The aim was to find the biaxial strain in the (001) plane at which the minimum direct gap of TiSi2O6 (C2) came to 6.105 eV, within 0.007 eV. The runs used HSE06 in VASP. The calculations started from structures that had already been relaxed with PBE. Only a fixed set of settings was available for the simulations: -3, -2, -1 and 0 %.

The search began at 0 %, which gave 6.012 eV. Since the first run, at one end of the settings, had landed too low, the remaining candidates all lay on one side of it. The calculation at −2 % followed and returned 6.104 eV. This matched 6.105 eV closely enough, and the search was complete.